Which of the crystals of three elements has the wanted minimum direct gap

The target is a minimum direct gap of 5.35 eV, with a tolerance of 0.10 eV, among 12 crystals of three elements. Each candidate is calculated separately with revPBE in FLEUR. Before these calculations, the structures had been relaxed with LDA.

Every candidate has a known mean atomic mass, shown in the following table.

```
candidate  structure  mean atomic mass (u)
ZrTi3O8         Cmmm                    30
HfTiO4        P2_1/c                    48
Mg2CdO3        P-3m1                    35
GeSnTe2           Cm                   112
MgPbS2           R3m                    74
ZnIn2Te4         I-4                   115
AlBN2           P3m1                    16
Al2SbAs       Pmn2_1                    63
PbTiO3          P4mm                    61
GaAlN2          P3m1                    31
Mg3ZnO4       P4/mmm                    25
ScAlN2          P3m1                    25
```

Among crystals of three elements, a higher mean atomic mass has mostly gone with a smaller minimum direct gap in earlier results, so the next candidate is chosen accordingly. The search begins with GaAlN2, which gives 3.11 eV. To bring the value up, the next candidate has a lower mean atomic mass: AlBN2 (16 u). The result is 5.29 eV. The value is acceptably close to 5.35 eV, which makes this crystal the answer.